Calculations with PBEsol in VASP are used to locate the share of K replaced by Na at which the mean nearest-neighbour distance of K2TeO3 (P-3) equals 2.064 Å to within 0.005 Å. Runs are available only at 0, 25, 50, 75 and 100 %.

We begin at 0 % and obtain 2.164 Å. The first result, obtained at the outermost setting, exceeds the target. All remaining settings therefore lie in one direction, and the next run, with 50 %, gives 2.107 Å. The change was in the right direction but too small. Going further, to 75 %, gives 2.100 Å. Moving on in the same direction to 100 % gives 2.067 Å. The value falls inside the tolerance, and the search ends here.